**Controlling the volume per atom of CO2 (Ima2) by biaxial strain in the (010) plane**

The question is at which biaxial strain in the (010) plane the volume per atom of CO2 (Ima2) reaches 9.188 Å³, within 0.010 Å³. Calculations with PBE+D3(BJ) in SIESTA answer it. Calculations are available only at -2, -1, 0, +1 and +2 %, so the answer must be chosen from these settings.

At 0 %, the starting point, the result is 9.241 Å³. Because stretching a crystal usually gives it more volume, a value that is too high calls for a move to -2 %. That setting gives 9.142 Å³. The last two points, joined by a straight line, meet the target at roughly -1.1 %. The closest available setting is -1 %, with a result of 9.192 Å³. The result is within the tolerance, which ends the search after three runs.